The question was which of 11 crystals that contain gallium has a minimum direct gap of 0.986 eV, within 0.100 eV. I calculated the minimum direct gap one candidate at a time with PBEsol in VASP 6.6.1.

I have listed the formation energy for every candidate below, as known from earlier calculations.

```
candidate	formation energy (eV/atom)
AlGa4InP6 (P3m1)	-0.3794
GaSiCN (P3m1)	-0.4855
Cs2GaInSe4 (I-42m)	-0.9048
CaGaTlN2 (Cm)	-0.2988
GaPO4 (P3_121)	-2.2088
BaAlGaCl2O3 (P-62c)	-2.3383
GaIn2B3N6 (Cm)	-0.3223
V3Ga3N8 (Pm)	-0.5637
LiGaS2 (P-3m1)	-0.9268
AlGaTlP3 (Imm2)	-0.2276
Ga4SbAsP2 (Pmm2)	-0.2645
```

For crystals that contain gallium, previous results suggest that the formation energy and the minimum direct gap mostly move in opposite directions. Candidates with a higher formation energy should therefore have a smaller minimum direct gap, and I chose on that basis.

First up was Ga4SbAsP2, with a result of 0.358 eV. The value was below the target. Going to a lower formation energy meant V3Ga3N8, at -0.5637 eV/atom, which gave 0.922 eV. So the answer is V3Ga3N8, at 0.922 eV. It took two runs.